### The biaxial strain in the (110) plane at which ZnCu (CsCl type) attains a chosen mean nearest-neighbour distance

We ask at which biaxial strain in the (110) plane the mean nearest-neighbour distance of ZnCu (CsCl type) reaches 2.49 Å, within 0.01 Å, and answer this with vdW-DF-cx calculations in SIESTA. Runs are available at -3.6, -2.4, -1.2 and 0 % and at no other settings.

Beginning at 0 %, we find 2.52 Å. The value so far is too high. Since stretching a crystal usually moves its atoms apart, the next run moved to -2.4 %, which gave 2.46 Å.

Following a straight line through the two most recent runs, we expect the target around -1.2 %. At -1.2 %, the nearest available setting, we obtain 2.49 Å. At -1.2 % we obtain 2.49 Å, close enough to 2.49 Å, and the search ends after three runs.